At which share of Ag replaced by Na does the effective electron mass of Ag2GeS3 (Cmc2_1) reach 0.24 mₑ, within 0.01 mₑ? Calculations with r2SCAN in VASP are used to find out. For this, the options are 0, 25, 50 and 75 %, with nothing outside that list.

We start at 0 %, which gives 0.17 mₑ. Run one used an extreme setting, and its value was too low. That leaves settings on one side only, and 50 % comes next, giving 0.32 mₑ.

A straight line through the last two runs reaches the target at about 23 %. The nearest available setting is 25 %, which gives 0.24 mₑ. Close enough to 0.24 mₑ, so no further runs are needed.